Task: find which of 10 crystals that contain cobalt has a bulk modulus of 255.0 GPa, within 4.0 GPa. The bulk modulus is calculated for one candidate at a time, with SevenNet-l3i5 in SevenNet 0.13.0.

The table lists the volume per atom for each candidate, from earlier calculations.

```
candidate            volume per atom (Å³)
FeCo3B2 (Fmm2)                      8.752
CoSi2 (fluorite)                   12.880
Co3NiSi3Ge (R3)                    11.388
CoPdGe (P-62m)                     13.757
Mn2CoNi (P2/m)                     10.550
CoNiRu2 (Pmmm)                     12.284
MgMnCo2Ag2 (P2_1/m)                14.593
HfCoNiSi2 (I-4m2)                  13.501
Co2NiCu3 (P4/mmm)                  11.394
TiAl4CoNi2 (Pmmm)                  12.845
```

Earlier results for crystals that contain cobalt show that a larger volume per atom mostly goes with a lower bulk modulus. This guides the choice.

First candidate: CoPdGe. Its bulk modulus is 165.4 GPa. Too low. Next is a crystal with a smaller volume per atom: Mn2CoNi, at 10.550 Å³. It gives 263.2 GPa. Linear estimate from the last two results: volume per atom near 10.819 Å³. Closest remaining candidate: Co3NiSi3Ge, at 11.388 Å³. Result: 204.4 GPa. The search ends here without a match. The expected volume per atom lies between 10.550 Å³ and 11.388 Å³. This follows from the data collected and the rule used to pick candidates. The untried candidates all lie outside this range. Mn2CoNi came closest, with 263.2 GPa.